Search over biaxial strain in the (001) plane for a target volume per atom of ZnNiCu2 (P4/mmm)

The question addressed was at what biaxial strain in the (001) plane the volume per atom of ZnNiCu2 (P4/mmm) would be 12.030 Å³, with a tolerance of 0.008 Å³. It was answered by a series of CHGNet 0.3.0 calculations in the chgnet package. Runs were possible only at the following settings: -1.6, -0.8, 0, +0.8 and +1.6 %.

At 0 %, the initial calculation yielded 11.964 Å³.

The current value was too low, and because stretching a crystal usually gives it more volume, the search turned to the side this implied. At +0.8 % the result was 12.012 Å³.

The change was in the right direction but insufficient, so the setting was moved on to +1.6 %, which gave 12.033 Å³.

This met the target of 12.030 Å³ within the tolerance, and no further runs were made.